The target here is a mean nearest-neighbour distance of 2.4883 Å for PbBiClO2 (Cmcm), accepted within 0.0020 Å. Runs at different values of the shear strain between [010] and [001] are calculated with PET-OMat-S in UPET 0.3.1 until one meets it. Runs are available only at the following settings: 0, +2.25, +4.5 and +6.75 %.

A first run is made at +6.75 %. It gives 2.4808 Å.

The first run used the setting at one end of the available range, and its result was too low. Only settings on one side of it remain, so the next run uses +2.25 %, which gives 2.5002 Å.

From the last two runs, a linear estimate puts the target at about +5.0 %. The run is made at +4.5 %, the nearest available setting, and gives 2.4895 Å.

With this result inside the tolerance, the workflow stops, having used three runs in total.